## Search among crystals of space group P3m1 that contain carbon for a given maximum zone-centre phonon frequency without LO shift

Target: a maximum zone-centre phonon frequency without LO shift of 703.3 cm⁻¹, within 10.0 cm⁻¹, among 12 crystals of space group P3m1 that contain carbon. Candidates are run one by one with PET-OMat-S in UPET. Each candidate's mean atomic mass is known beforehand, as listed below.

```
candidate   mean atomic mass (u)
VTlSnC                     96.51
VSi4SnC4                   33.00
TiTa3C2                   102.46
TiSi4C5                    22.03
CrMoCN                     43.49
HfSi3Ge2C2                 54.00
VGaSiC                     40.19
ZrSi7C8                    23.99
VMoSi2C4                   31.39
TaCr2CN2                   54.16
Hf3Cr3CN5                  64.46
HfSi5Ge3C3                 47.74
```

Among crystals of space group P3m1 that contain carbon, a higher mean atomic mass has mostly gone with a lower maximum zone-centre phonon frequency without LO shift in earlier results, and the choice follows this.

Calculated first, ZrSi7C8 has a maximum zone-centre phonon frequency without LO shift of 888.7 cm⁻¹. The result exceeds the target, so the search moves to a higher mean atomic mass: Hf3Cr3CN5 (64.46 u) yields 612.3 cm⁻¹. The last two results, on a straight line, call for a mean atomic mass near 51.14 u. HfSi3Ge2C2 comes closest with 54.00 u and gives 708.1 cm⁻¹. The match to 703.3 cm⁻¹ identifies this crystal as the one sought. Three runs were made in all.